# Finding the biaxial strain in the (0001) plane that gives SiO2 (P3_121) a wanted volume per atom

The aim is to find the biaxial strain in the (0001) plane at which SiO2 (P3_121) has a volume per atom of 12.576 Å³, to within 0.040 Å³. Runs are made with Vashishta in LAMMPS 22 Jul 2025. The available settings are -1.5, 0, +1.5 and +3 %. Runs at other values are not possible.

Starting at +1.5 %, the value comes out as 12.849 Å³. The value so far is too high. Since stretching a crystal usually gives it more volume, the next setting should lie on the side that corrects this, so the next run uses 0 %. It gives 12.578 Å³. Since this lies within the tolerance, the setting is accepted and the search ends.